**Tuning the volume per atom of CdTiO3 (R-3) by pressure**

For CdTiO3 (R-3), the pressure is sought at which the volume per atom equals 11.64 Å³ to within 0.03 Å³. The calculations employ PBEsol and were run in VASP 6.6.1. The runs are restricted to 0, 2, 4, 6 and 8 GPa, and no other settings are available.

The initial run was made at 4 GPa and produced 11.50 Å³. Because pressure lowers the volume per atom, a value that is too low indicates which side of the range to pursue. The run at 0 GPa was chosen on that basis and yields 11.78 Å³. A straight line through the last two runs reaches the target at about 2.0 GPa. The nearest available setting is 2 GPa, which gave 11.64 Å³. The tolerance is met, and the search is accordingly closed.